Out of 14 crystals with the Heusler structure, one with an elastic constant C11 of 54.1 GPa is wanted, within 8.0 GPa. The elastic constant C11 of each candidate is calculated separately, with PET-OMat-S in UPET.

Earlier calculations give the volume per atom of each candidate, as listed below.

| candidate | volume per atom (Å³) |
|---|---|
| FeCo2Sn | 13.419 |
| LiPd2Sn | 16.001 |
| Co2MoGe | 12.722 |
| MgZn2Au | 16.257 |
| Al2NiRu | 12.771 |
| CuAgPt2 | 15.278 |
| AlOs2W | 14.674 |
| AgAuPd2 | 16.612 |
| TbGaAg2 | 20.045 |
| TaV2W | 15.245 |
| Cu2AuSn | 16.242 |
| CuAg2Sn | 18.068 |
| ZnNi2Pb | 14.850 |
| MgCd2Ag | 20.053 |

For crystals with the Heusler structure, earlier results indicate that the elastic constant C11 is mostly lower where the volume per atom is larger. The choice of candidates follows this trend.

We start with LiPd2Sn, which gives 107.8 GPa.

Since the value is too high, the next choice is CuAg2Sn, with a larger volume per atom of 18.068 Å³. The result is 70.8 GPa.

This is too high, so the next candidate has a larger volume per atom: TbGaAg2, whose volume per atom is 20.045 Å³. It gives 81.0 GPa.

Against expectation, TbGaAg2 lies further from the target. The volume per atom alone does not decide the outcome, so the search goes on. Since the value is too high, the next choice is MgCd2Ag, with a larger volume per atom of 20.053 Å³. The result is 52.6 GPa.

That value is close enough to 54.1 GPa, so this crystal is the one sought, found after four runs.